This search looks for the strain along [0001] under uniaxial stress that gives WC (WC type) a density of 15.651 g/cm³, to within 0.020 g/cm³. Each run is a PBE calculation in CP2K. The possible settings are -2.4, -1.2, 0, +1.2 and +2.4 %. Values between them were not calculated.

At 0 %, the first result is 15.601 g/cm³. The last result was too low. In general, stretching a crystal usually lowers its density. This led to -2.4 % as the next setting, with a result of 15.843 g/cm³.

Since the target lies between the values at -2.4 % and 0 %, the next setting is -1.2 %. It yields 15.723 g/cm³. Between the neighbouring settings -1.2 % and 0 %, the result crosses the target of 15.651 g/cm³. Both results remain outside the tolerance. Of the two, 0 % comes closest, with 15.601 g/cm³. By a straight line, the target would be reached at about -0.5 %.